**Finding the share of B replaced by Al that gives BP (zinc blende) a chosen lattice parameter a**

The aim is to find the share of B replaced by Al at which BP (zinc blende) has a lattice parameter a of 5.5087 Å, within 0.0500 Å. The runs use revPBE+D3 in GPAW. The possible settings are 0, 25, 75 and 100 %. Values between them were not calculated.

The first run, at 25 %, gives 4.8023 Å. This is too low. One run does not show which way to go. A second run is made at 0 %. It gives 4.5326 Å. The last two runs define a straight line. It meets the target at about 90 %. The next run is at 100 %, the nearest setting. The result is 5.4765 Å. This is close enough to the target. The search took three runs in all.

Each run described above is listed below. The rows follow the order of the runs.

| share replaced (%) | a (Å) |
|---|---|
| 25 | 4.8023 |
| 0 | 4.5326 |
| 100 | 5.4765 |